One candidate at a time, r2SCAN calculations in GPAW are used to find which of 14 crystals of space group Pm-3m that contain aluminium reaches a formation energy of 0.44 eV/atom, to within 0.05 eV/atom. Earlier calculations give the volume per atom of all candidates. They are collected in the following table.

```
candidate,volume per atom (Å³)
ScAl3N4,9.22
AlCo3C,10.10
Al3InN4,9.63
GaAl3N4,8.63
Ti3AlSi,19.20
AlNi3C,10.48
Ti3AlN,13.96
Al4TeS3,19.45
Ga3AlN4,9.21
CaAl6,32.75
Al4As3P,17.72
Ti3AlC,14.52
Y3AlC,23.28
Lu3AlC,21.01
```

Among crystals of space group Pm-3m that contain aluminium, earlier results indicate that a larger volume per atom mostly goes with a higher formation energy. The choice of candidates was guided by this.

1. The search begins with Al3InN4, which gives -0.78 eV/atom.
2. Below target, hence a candidate with a larger volume per atom: Lu3AlC (volume per atom 21.01 Å³) gives -0.61 eV/atom.
3. The value falls short of the target. A larger volume per atom is chosen, that of CaAl6 (32.75 Å³), giving 0.42 eV/atom.

The crystal sought is therefore this one. No further candidates were examined.